For Fe9CoPt2 (C2/m), the task is to find the biaxial strain in the (001) plane at which the volume per atom equals 12.099 Å³ to within 0.030 Å³. The runs below are EAM calculations done in LAMMPS 22 Jul 2025. Keep in mind that the settings are fixed in advance. Only 0, +1.5, +3 and +4.5 % can be used.

The first run, at 0 %, gives 11.513 Å³. We know that stretching a crystal usually gives it more volume. With the current value too low, this points to +3 % as the next setting, which gives 11.917 Å³. From the last two runs, a linear estimate gives about +4.4 %. The run at +4.5 %, the nearest setting available, yields 12.113 Å³. That is close enough to 12.099 Å³, and no further runs are needed.

The table below lists all the runs described above, in the order in which they were carried out.

```json
[
  {"strain (%)": 0, "volume per atom (Å³)": 11.513},
  {"strain (%)": 3, "volume per atom (Å³)": 11.917},
  {"strain (%)": 4.5, "volume per atom (Å³)": 12.113}
]
```